We want to find the pressure at which LaH2 (fluorite) has a Fermi velocity of 5.487 ×10⁵ m/s, give or take 0.020 ×10⁵ m/s. To find it, we run r2SCAN calculations in the unnamed code. The available settings are limited to 0, 2.5, 5 and 10 GPa.

The first run, at 10 GPa, gives 5.752 ×10⁵ m/s.

The value from the first run, made at one end of the range of settings, is too high. The remaining candidates all lie on one side of it. Taking 5 GPa next, we get 5.554 ×10⁵ m/s.

Drawing a straight line through the last two results, we expect the target near 3.3 GPa. We take the closest available setting, 2.5 GPa, and get 5.446 ×10⁵ m/s.

No setting reaches the target. The settings 2.5 GPa and 5 GPa are neighbours, and the target of 5.487 ×10⁵ m/s lies between their results, but neither result is within the tolerance. The closer one is 2.5 GPa, with 5.446 ×10⁵ m/s. A straight line between the two results would reach the target at about 3.4 GPa.